The task: among 11 crystals that contain hafnium, find one with a volume per atom of 18.923 Å³, give or take 0.300 Å³. Each candidate is calculated separately with PBE, using VASP.

For every candidate the mean atomic mass is already known. Here it is:

| candidate | mean atomic mass (u) |
|---|---|
| HfTiTa2Si4 (Pmm2) | 87.6 |
| ZrHfTaN3 (P-3m1) | 82.1 |
| HfNbSnO6 (Imm2) | 54.0 |
| HfSn3O8 (P2) | 55.2 |
| Hf2V3Ge (P6_3/mmc) | 97.1 |
| HfV3Mn12 (Pmm2) | 61.9 |
| Hf2SiGeO8 (Cmmm) | 48.8 |
| HfSi4C5 (P3m1) | 35.1 |
| Sr2HfNbO6 (P4/mmm) | 54.3 |
| HfSi5Ge6 (P3m1) | 62.9 |
| Hf3Mn (P4/mmm) | 147.6 |

Among crystals that contain hafnium, a higher mean atomic mass has mostly gone with a larger volume per atom in earlier results, which tells us where to look.

The first candidate is ZrHfTaN3. Its volume per atom comes out as 11.503 Å³. This is too low, so a crystal with a higher mean atomic mass is chosen next: Hf3Mn, with a mean atomic mass of 147.6 u. It gives 19.004 Å³. The result is close enough, so the search can stop here with this crystal.